Among 8 crystals that contain cadmium, the crystal with an effective hole mass of 0.236 mₑ, within 0.010 mₑ, was searched for by calculating candidates individually with PBEsol in GPAW 26.7.0.

Prior calculations have established the band gap of all the candidates, and we summarise them as follows.

```
candidate           band gap (eV)
K2CdCl2F2 (I4/mmm)           3.46
MgZn4CdS6 (C2)               1.98
ZnCd3S4 (Pm)                 1.10
AlGaCdS4 (I-4)               2.36
Cd6Te2SeS3 (Cm)              0.50
Ca2Mg3CdSb4 (Cm)             0.59
Zn3CdP8 (C222)               0.79
CdPb2Te3 (C2)                0.60
```

Among crystals that contain cadmium, earlier results show that a larger band gap generally goes with a larger effective hole mass. This trend guided the choice of candidates.

The first candidate, Ca2Mg3CdSb4, gave an effective hole mass of 0.190 mₑ.

The result lies below the target. The next candidate, Zn3CdP8, has a larger band gap (0.79 eV) and gave 0.240 mₑ.

As the value lies within the tolerance, this is the crystal sought, found after two runs.